**Target electron affinity within a set of sheets that contain sulfur**

This section searches 14 sheets that contain sulfur for one with an electron affinity of 4.15 eV within 0.06 eV. Each candidate's electron affinity is calculated in turn with LDA, using Quantum ESPRESSO. The crystal structures were relaxed beforehand with PBE+D3(BJ), a different method from the one used for the values here. Earlier calculations give the following values of band gap for the candidates.

| candidate | form | band gap (eV) |
|---|---|---|
| WMoS4 | 4 layers | 0.913 |
| InS | parallel, S over a hollow | 1.174 |
| Mo2SeS3 | 2 layers | 1.166 |
| ZrHf3Se4S4 | 2 layers | 0.443 |
| In4Te2SeS | single layer | 1.297 |
| W2Se3S | 2 layers | 1.280 |
| PtS2 | single layer | 1.720 |
| ZrHf2S6 | 2 layers | 0.963 |
| HfSeS | 3 layers | 0.522 |
| MgAl2S4 | 2 layers | 1.907 |
| WS2 | turned 180°, S over a hollow | 1.376 |
| Sb2S2IBr | single layer | 1.685 |
| ZrSeS | turned 180°, S over S | 0.461 |
| Sb2S3 | 2 layers | 1.099 |

Among sheets that contain sulfur, a larger band gap has mostly gone with a smaller electron affinity in earlier results. This trend is used to choose which candidate to try.

1. A first calculation, for MgAl2S4, returns 3.62 eV.
2. With the value below the target, a candidate with a smaller band gap is needed, and WS2 (1.376 eV) gives 4.14 eV.

At 4.14 eV, WS2 satisfies the target of 4.15 eV, so the search is complete after two runs.